Here the task is to pick, out of 17 crystals that contain strontium, one whose formation energy is -2.23 eV/atom, within 0.10 eV/atom. Each candidate is run separately with r2SCAN in VASP.

From earlier calculations, the mean nearest-neighbour distance of each candidate is already known:

| candidate | structure | mean nearest-neighbour distance (Å) |
|---|---|---|
| SrPb3S4 | Pm-3m | 2.995 |
| Sr3Hf2TiO9 | P4/mmm | 2.163 |
| Sr2LiAuO4 | P4/mmm | 2.177 |
| SrCd2Si2 | P-3m1 | 2.778 |
| SrMg3 | P6_3/mmc | 3.280 |
| SrZnO2 | R-3m | 1.947 |
| Sr3HfPb2O9 | Cmmm | 2.215 |
| BaSrHf2O6 | Fm-3m | 2.239 |
| Sr3Cd2O5 | Immm | 2.281 |
| SrSn2As2 | R-3m | 2.872 |
| Sr2TaAlO6 | P4/mmm | 2.084 |
| SrYFe2O5 | P4/mmm | 2.099 |
| SrRuO3 | I4/mcm | 2.102 |
| Sr2CaO3 | P-3m1 | 2.511 |
| Sr3ZrSn2O9 | Cmmm | 2.198 |
| Rb3Sr | Cu3Au type | 4.888 |
| Sr2HfPbO6 | Fm-3m | 2.230 |

Among crystals that contain strontium, a larger mean nearest-neighbour distance mostly goes with a higher formation energy, at least in earlier results. That is a useful guide here.

I began with Rb3Sr and got a formation energy of 0.13 eV/atom.

Since the result is above the target, I picked SrPb3S4, with a smaller mean nearest-neighbour distance of 2.995 Å, and got -1.14 eV/atom.

That is too high, so a crystal with a smaller mean nearest-neighbour distance comes next: Sr3Cd2O5, whose mean nearest-neighbour distance is 2.281 Å. It gives -2.17 eV/atom.

Close enough: this is the crystal that was wanted.